Among 14 crystals of space group Pnma, we want one with an effective hole mass of 1.19 mₑ, accepting a deviation of up to 0.06 mₑ. The candidates are run one by one with r2SCAN in VASP 6.6.1.

Previous calculations supply the minimum direct gap of each candidate. They are summarised in the following table.

| candidate | minimum direct gap (eV) |
|---|---|
| SrGaBO4 | 4.42 |
| LaInO3 | 3.48 |
| AlGaO3 | 3.56 |
| Sr2Ge | 0.67 |
| CsSrBr3 | 5.06 |
| ZrO2 | 4.86 |
| Cs2ZnBr4 | 4.53 |
| CaF2 | 8.67 |
| CsBaBr3 | 5.02 |
| KPbBr3 | 3.80 |
| CaInBr3 | 3.22 |
| TlAgSe | 0.91 |
| Ca3GeS | 1.00 |
| LaLuSe3 | 2.24 |

For crystals of space group Pnma, previous results suggest that the minimum direct gap and the effective hole mass tend to rise together: a larger minimum direct gap mostly means a larger effective hole mass. The search makes use of this.

The first candidate is Ca3GeS, and its effective hole mass comes out as 0.86 mₑ. The target lies higher, so we went to a crystal with a larger minimum direct gap: LaLuSe3, at 2.24 eV, which gives 0.42 mₑ. The result for LaLuSe3 moved away from the target, against the rule of thumb, so the minimum direct gap is not all that counts. Since the value is too low, we picked CsBaBr3, which has a larger minimum direct gap of 5.02 eV. The result is 1.82 mₑ. The last two results define a straight line that reaches the target at a minimum direct gap of about 3.77 eV. Among those left, KPbBr3 is closest (3.80 eV), and its result is 1.89 mₑ. Here the rule of thumb fails. KPbBr3 moves away from the target, so more than the minimum direct gap matters. Since the value is too high, we picked CaInBr3, which has a smaller minimum direct gap of 3.22 eV. The result is 1.15 mₑ. The result lies close enough to 1.19 mₑ, which makes this crystal the one we wanted. The search ended after five runs.